# Memo: biaxial strain in the (0001) plane needed to reach a target mean nearest-neighbour distance for W2TeSe3 (P3m1)

The task is to locate the biaxial strain in the (0001) plane at which W2TeSe3 (P3m1) reaches a mean nearest-neighbour distance of 2.588 Å, with a tolerance of 0.002 Å. Calculations were done with r2SCAN+rVV10 in VASP 6.6.1. Runs are available only at -3, -1.5, 0, +1.5 and +3 %.

First, at 0 %: 2.570 Å.
Current result: too low. It is known that stretching a crystal usually moves its atoms apart. That points to +3 %, which gives 2.592 Å.
Since the results at 0 % and +3 % bracket the target, the next run is at +1.5 %, which lies between them. Result: 2.580 Å.
Since the results for +1.5 % and +3 % enclose the target of 2.588 Å and both lie outside the tolerance, no available setting works. Of the two, +3 % is closer, giving 2.592 Å. A straight line between them meets the target near +2.5 %.